With PBEsol in the unnamed plane-wave code, 13 arsenic-doped crystals that contain phosphorus are calculated one at a time until a change in volume per atom within 0.04 % of 0.98 % is found. The candidates and their distance to the site's neighbours, as obtained in earlier calculations, are set out below.

| candidate | crystal structure | defect | mean distance to neighbours (Å) |
|---|---|---|---|
| SrPdP | P6_3/mmc | As-doped, cell of 24 atoms | 2.46 |
| GaInP2 | Cm | As-doped, cell of 36 atoms | 2.45 |
| SrRuP2O8 | C2/m | As-doped, cell of 36 atoms | 1.71 |
| InP | zinc blende | As-doped, cell of 32 atoms | 2.61 |
| BaMn2P2 | I4/mmm | As-doped, cell of 25 atoms | 2.35 |
| Cu3PSe4 | I-42m | As-doped, cell of 32 atoms | 2.44 |
| AlGa3InBP6 | P1 | As-doped, cell of 48 atoms | 2.44 |
| AlP | NiAs type | As-doped, −0.5% biaxial strain in the (0001) plane, cell of 72 atoms | 2.57 |
| Cu2PS4 | I-42m | As-doped, cell of 56 atoms | 2.21 |
| Ag5PS4Cl2 | Amm2 | As-doped, cell of 36 atoms | 2.25 |
| TaP | I4_1md | As-doped, cell of 36 atoms | 2.56 |
| Sc2BiP | P6_3/mmc | As-doped, cell of 32 atoms | 2.82 |
| BaZn2P2 | I4/mmm | As-doped, cell of 25 atoms | 2.54 |

Within arsenic-doped crystals that contain phosphorus, the distance to the site's neighbours and the change in volume per atom have so far tended to move in opposite directions, those with a larger distance to the site's neighbours mostly having a smaller change in volume per atom. This informs the selection.

First to be calculated is As-doped InP, with 0.66 %. The result falls short of the target. The next candidate therefore has a smaller distance to the site's neighbours: As-doped SrPdP (2.46 Å), which gives 1.00 %. This crystal meets the target of 0.98 %, which concludes the search after two runs.